## Matching a required substitution energy within fluorine-doped crystals that contain nitrogen

Among 13 fluorine-doped crystals that contain nitrogen, one with a substitution energy of -0.4 eV (tolerance 0.1 eV) is sought. The substitution energy is calculated candidate by candidate using r2SCAN in the unnamed code.

The distance to the site's neighbours of each candidate, known from earlier calculations, is listed below.

\begin{tabular}{lrrr}
\hline
candidate & crystal structure & defect & mean distance to neighbours (Å) \\
\hline
Ti3CN2 & C2/m & F-doped, cell of 36 atoms & 2.32 \\
Ti4C3N & Pm-3m & F-doped, cell of 32 atoms & 2.31 \\
GaN & zinc blende & F-doped, cell of 32 atoms & 2.24 \\
Nb4WCN4 & P3m1 & F-doped, cell of 40 atoms & 2.30 \\
MgSiN2 & Pna2\_1 & F-doped, cell of 32 atoms & 1.87 \\
BN & wurtzite & F-doped, cell of 72 atoms & 1.84 \\
TiN & I4/mmm & F-doped, +0.75\% biaxial strain in the (001) plane, cell of 32 atoms & 2.31 \\
Ti6CN5 & C2/m & F-doped, cell of 24 atoms & 2.29 \\
GeN2 & Pa-3 & F-doped, cell of 24 atoms & 2.02 \\
Zr6CN3 & R3 & F-doped, cell of 30 atoms & 2.40 \\
CuPN2 & I-42d & F-doped, cell of 32 atoms & 1.92 \\
TiMo7N8 & P3m1 & F-doped, cell of 32 atoms & 2.37 \\
HfWCN & P3m1 & F-doped, cell of 36 atoms & 2.34 \\
\hline
\end{tabular}

Candidates are picked using a trend seen in earlier results for fluorine-doped crystals that contain nitrogen, where a larger distance to the site's neighbours mostly goes with a lower substitution energy.

The first candidate is F-doped BN, with a substitution energy of 7.0 eV. Since this lies above the target, the next candidate is F-doped Zr6CN3, with a larger distance to the site's neighbours of 2.40 Å. It gives -0.6 eV. A straight line through the last two results puts the target at a distance to the site's neighbours of about 2.39 Å. Of the candidates left, F-doped TiMo7N8 comes nearest (2.37 Å), and it gives -0.4 eV. This crystal is therefore the one that was looked for, and no further candidates need checking.